Finding the strain along [001] under uniaxial stress that gives ZrTi3N4 (C2/m) the wanted volume per atom

At which strain along [001] under uniaxial stress does the volume per atom of ZrTi3N4 (C2/m) come to 10.00 Å³, within 0.01 Å³? Calculations with WC in SIESTA 5.4.2 answer this. The available settings are limited to -1.5, -0.75, 0, +0.75 and +1.5 %, and no runs are possible between or beyond them.

The first run, at 0 %, gives 10.07 Å³. With the result too high, the choice of the next setting follows from the fact that stretching a crystal usually gives it more volume. Running −1.5 % gives 10.00 Å³. That result is close enough to 10.00 Å³, and the search stops.